In this exercise we ask at which biaxial strain in the (001) plane the minimum direct gap of ZnS (zinc blende) reaches 1.853 eV, within 0.009 eV. We answer the question with PBE calculations in GPAW. For this task, the runs have been set up at -2, -1, 0, +1 and +2 % and at no other settings.

We begin with a run at 0 %, which gives 2.019 eV.

This is too high, and from a single run we cannot tell which way to go, so we make a second run at +2 %. It gives 1.855 eV. That is close enough to the target of 1.853 eV, and the search stops after two runs.